Calculations with PBEsol, performed in VASP, were used to establish at which biaxial strain in its plane the maximum zone-centre phonon frequency without LO shift of RhO2 (single layer) came to 543.87 cm⁻¹ within a tolerance of 3.00 cm⁻¹. Only the settings -2, -1, 0, +1 and +2 % were accessible to the calculations.

The first run, at -1 %, gave 570.85 cm⁻¹. This was higher than the target. A single result did not show in which direction to move, so the calculation was repeated at 0 %, which gave 558.52 cm⁻¹. A linear estimate put the target at approximately +1.2 %. The closest setting that could be used was +1 %, where the result was 545.01 cm⁻¹. As this was within the tolerance, the search stopped at that point.